At which biaxial strain in the (0001) plane does the volume per atom of CoIr (R-3m) equal 12.36 Å³, within 0.02 Å³? Calculations with PBEsol in VASP settle it. The search is limited to -1, -0.5, 0, +0.5 and +1 %. Runs cannot be made at any other setting.

A first calculation at 0 % gives 12.44 Å³. The value so far is too high. It is known that stretching a crystal usually gives it more volume. The next setting is therefore -0.5 %. It gives 12.35 Å³. This is within the tolerance. The search ends. Exactly 12.36 Å³ would lie at about -0.444 %. This follows from interpolation between the runs.